At which pressure does the density of ZnS (P6_3mc) come to 4.20 g/cm³, within 0.01 g/cm³? This is answered with calculations using HSE06 in the unnamed plane-wave code. At settings other than 0, 1.5, 3 and 4.5 GPa, no runs could be done.

At 0 GPa, the first calculation gives 4.05 g/cm³. Up to this point the value was too low. It is known that pressure raises the density, so the search moved to 1.5 GPa and obtained 4.13 g/cm³. A straight line through the last two runs reaches the target at about 2.8 GPa. The nearest available setting is 3 GPa, which gives 4.20 g/cm³. This is within the tolerance, so the search ended after three runs.